The question is simple: for which biaxial strain in the (0001) plane does the strain normal to the plane of TiNbTeSe3 (P3m1) come to −0.6 %, within a margin of 0.1 %? Calculations with r2SCAN+rVV10 in VASP 6.6.1 supply the answer. The choice is limited, as the calculations can be carried out only at -1.5, -0.75, +0.75 and +1.5 %.

We begin at −0.75 %, which yields 0.4 %. So far the value is too high. Since a crystal that is stretched in a plane usually gets thinner across it, the next setting to try is +1.5 %, which gives −0.9 %. On a straight line through the last two points, the target falls at about +0.98 %. The closest setting we can use is +0.75 %, and it yields −0.4 %. The search ends without a match. The target of −0.6 % lies between the results for +0.75 % and +1.5 %, which are neighbouring settings, but neither comes within the tolerance. The closer of the two is +0.75 %, at −0.4 %, and a straight line between the two results would reach the target at about +1.05 %.